Target: a volume per atom of 14.89 Å³ (tolerance 0.01 Å³) for Co2Pd3Si10 (I4/mmm), to be reached by adjusting the biaxial strain in the (001) plane. Method MACE-MPA-0, code MACE 0.3.16. The available settings are -1.6, -0.8, 0, +0.8 and +1.6 %, and runs at any other setting are not possible.

The search begins at 0 %, which gives 14.95 Å³.

The current value is too high. Since stretching a crystal usually gives it more volume, the next run uses -0.8 %, which gives 14.89 Å³.

-0.8 % is the answer, with a result of 14.89 Å³.